For AlGa5N6 (P31m) I wanted the biaxial strain in the (0001) plane at which the maximum zone-centre phonon frequency without LO shift reaches 659 cm⁻¹, within 1 cm⁻¹. I searched for it with PBE calculations in the unnamed plane-wave code. The settings are limited to -0.75, 0, +0.75 and +1.5 %, so any run has to use one of them.

At 0 %, the first run gave 670 cm⁻¹. The result lies above the target, but one run says nothing about the direction, so I added a run at -0.75 %. That gave 683 cm⁻¹. The last two runs put the target at about +0.63 % on a straight line. At +0.75 %, the nearest available setting, I got 664 cm⁻¹. The direction was right, but the step was too short, so the next run was at +1.5 %. It gave 659 cm⁻¹. Since this lies within the tolerance, no further runs were needed. The search took four runs in total.